It was to be determined at which biaxial strain in the (010) plane the volume per atom of TiNbV2Si4 (Pmmm) comes to 13.795 Å³ within 0.020 Å³. Calculations were performed with VASP at the PBEsol level. Calculations can be performed only at the following settings: -2, -1, 0, +1 and +2 %.

A first calculation was made at -2 %, yielding 13.442 Å³. So far the result is too low. It is known that stretching a crystal usually gives it more volume. Accordingly, -1 % is chosen as the next setting, and 13.579 Å³ is obtained.

Drawing a straight line through the last two points yields about +0.6 % for the target. The next run was therefore performed at +1 %, giving 13.798 Å³. The target of 13.795 Å³ is thus met within the tolerance, and the search is ended after three runs.